Which strain along [111] under uniaxial stress gives MnAu2Sn (Heusler) the required magnetocrystalline anisotropy per volume

We search for the strain along [111] under uniaxial stress that brings the magnetocrystalline anisotropy per volume of MnAu2Sn (Heusler) to 0.359 MJ/m³ within 0.040 MJ/m³, using PBEsol in VASP. The setup permits calculations at -1.5, -0.75, 0, +0.75 and +1.5 % and at no other settings.

The search begins at 0 %, which gives 0.000 MJ/m³.

With the value too low and only one run done, we test -0.75 % to find the direction. It returns -0.198 MJ/m³.

A linear estimate from the last two results points to roughly +1.36 %, so the next run goes to +1.5 %, the closest available setting, and returns 0.344 MJ/m³.

This is close enough to 0.359 MJ/m³ to meet the tolerance, so no further runs follow.

The following table collects all runs from this study in the order they were carried out.

```
strain (%)  magnetic anisotropy per volume, positive for an easy axis (MJ/m³)
0                                                                       0.000
-0.75                                                                  -0.198
1.5                                                                     0.344
```